## Crystals that contain chlorine screened for a given minimum direct gap

Sought is a crystal among 12 crystals that contain chlorine whose minimum direct gap is 10.55 eV (within 0.30 eV). Candidates are calculated one after the other with GLLB-SC, using GPAW 26.7.0. Prior to these calculations, the structures were relaxed with r2SCAN.

The candidates are listed with their known mean atomic mass.

| candidate | mean atomic mass (u) |
|---|---|
| BaCl2 (fluorite) | 69.4 |
| LiCl (rock salt) | 21.2 |
| K3SbCl6 (Fm-3m) | 45.2 |
| Cs2AgPCl6 (Fm-3m) | 61.7 |
| AuCl (I4_1/amd) | 116.2 |
| ZnBe2Cl6 (C222) | 32.9 |
| CdCl2 (rutile) | 61.1 |
| CsTlCl3 (Fm-3m) | 88.7 |
| InCl (Cmcm) | 75.1 |
| Y4AsClO4 (P2/m) | 53.0 |
| Hg2ICl (I4mm) | 140.9 |
| MgHCl (P6_3/mmc) | 20.3 |

The candidates were chosen with the help of a trend seen in earlier results for crystals that contain chlorine: where the mean atomic mass is higher, the minimum direct gap is mostly smaller.

A first calculation for AuCl yields 3.15 eV. The result is below the target. LiCl, whose mean atomic mass is lower (21.2 u), is calculated next, and 10.53 eV is obtained. This crystal matches the target of 10.55 eV within the tolerance and is taken as the result of the search.